### Which of the crystals of two elements has the wanted minimum direct gap

This search looks among 15 crystals of two elements for one with a minimum direct gap of 2.23 eV, within 0.10 eV. Candidates are calculated one by one with HSEsol in the unnamed plane-wave code. The structures used here were relaxed with PBE+D3(BJ) before these calculations were made.

The table below gives the mean atomic mass of each candidate, which is already known.

| candidate | structure | mean atomic mass (u) |
|---|---|---|
| PbO | Pbcm | 111.6 |
| In2O3 | Fdd2 | 55.5 |
| V2O5 | P2_1/m | 26.0 |
| Sc2O3 | Fdd2 | 27.6 |
| MoS2 | R3m | 53.4 |
| HfS2 | CdI2 type | 80.9 |
| InTe | R3m | 121.2 |
| SnS2 | CdI2 type | 60.9 |
| InSe | R3m | 96.9 |
| InS | R3m | 73.4 |
| Bi2Te3 | R-3m | 160.2 |
| Bi2O3 | Fdd2 | 93.2 |
| ZrS2 | CdI2 type | 51.8 |
| Sb2O3 | Fdd2 | 58.3 |
| WS2 | R3m | 82.7 |

Among crystals of two elements, a higher mean atomic mass mostly goes with a smaller minimum direct gap. This follows from earlier results and guides the search.

For InTe, the first candidate, the calculated minimum direct gap is 0.75 eV. Too low. A crystal with a lower mean atomic mass is next. InS has 73.4 u and gives 1.36 eV. The value falls short of the target. ZrS2, whose mean atomic mass is lower at 51.8 u, is calculated next. It gives 2.21 eV. This is the crystal we were looking for. No more candidates are needed.